### Worked solution: a target band gap among crystals that contain phosphorus

Here I look among 11 crystals that contain phosphorus for one with a band gap of 2.12 eV within 0.06 eV, calculating each candidate in turn with PBE0@PBE in GPAW. I took the crystal structures from earlier relaxations with PBE.

The table lists the mean atomic mass, which I already have for all candidates.

| candidate | structure | mean atomic mass (u) |
|---|---|---|
| GaInAsP | Pmm2 | 72.6 |
| Al4SbAsP2 | Cm | 45.8 |
| AlGa3AsP3 | Amm2 | 50.5 |
| Ga2AsP | R3m | 61.3 |
| AlGaBP3 | C222_1 | 33.4 |
| BaCd2P2 | P-3m1 | 84.8 |
| Zn4PTe2Br | Pmm2 | 78.4 |
| AlP | zinc blende | 29.0 |
| K4ZnAsP | R3m | 46.8 |
| GaInAsP | P3m1 | 72.6 |
| K2Zn3P2Cl2 | Ima2 | 45.2 |

Earlier results for crystals that contain phosphorus show that those with a higher mean atomic mass mostly have a smaller band gap. I use this to choose the next candidate.

First I calculate AlP: 2.95 eV.

Too high. I move to a higher mean atomic mass and choose AlGa3AsP3 (50.5 u), which gives 2.71 eV.

The value is too high, so the next candidate is Ga2AsP, with a higher mean atomic mass of 61.3 u. It yields 2.13 eV.

The result is within the tolerance, so this is the crystal I wanted.